In this section I try to find which of 14 sheets that contain iodine has a band gap of 2.33 eV to within 0.10 eV, calculating the band gap of one candidate after another with r2SCAN+rVV10 in VASP. The mean nearest-neighbour distance of each candidate is already known from earlier calculations and is listed in the table below.

| candidate | form | mean nearest-neighbour distance (Å) |
|---|---|---|
| ZrIN | 2 layers | 2.456 |
| ZrI2 | 2 layers | 2.938 |
| BiTeI | single layer | 3.116 |
| PbI2 | single layer | 3.235 |
| CdI2 | 4 layers | 3.000 |
| Hf2IBrN2 | single layer | 2.409 |
| YCI | 2 layers | 2.251 |
| PbIBr | 2 layers | 3.103 |
| PbIF | single layer | 2.817 |
| Mg3ICl5 | 2 layers | 2.537 |
| TlI | 2 layers | 3.293 |
| GeI2 | 2 layers | 3.004 |
| FeCoPI | 3 layers | 2.228 |
| MoPI | 2 layers | 2.560 |

For sheets that contain iodine, earlier results indicate that a larger mean nearest-neighbour distance usually goes together with a larger band gap. This helped in deciding which candidate to try. The first candidate is PbIBr, whose band gap comes out as 2.93 eV. The value is above the target, so the search moves to a candidate with a smaller mean nearest-neighbour distance. This is ZrI2, whose mean nearest-neighbour distance is 2.938 Å, and it gives 0.41 eV. This is too low, so the next candidate should have a larger mean nearest-neighbour distance: GeI2, with a mean nearest-neighbour distance of 3.004 Å, which gives 2.33 eV. As this falls within the allowed deviation from 2.33 eV, this crystal is the one that was sought, and the search stopped here.